For GaAgSeS (I2_12_12_1), we searched for the biaxial strain in the (001) plane at which the volume per atom equals 22.593 Å³ to within 0.020 Å³, using PBEsol as implemented in GPAW. The setting can take only the values -3, -2, -1 and 0 %, and no other values were available for the calculations.

We started at 0 %, which gives 22.731 Å³. Our value is too high. We know that stretching a crystal usually gives it more volume, so the next setting to try is -2 %, and it yields 22.463 Å³. A straight line through the last two runs reaches the target at about -1.0 %. The nearest available setting is -1 %, which gives 22.605 Å³. This is within the tolerance of the target, and the search ends here.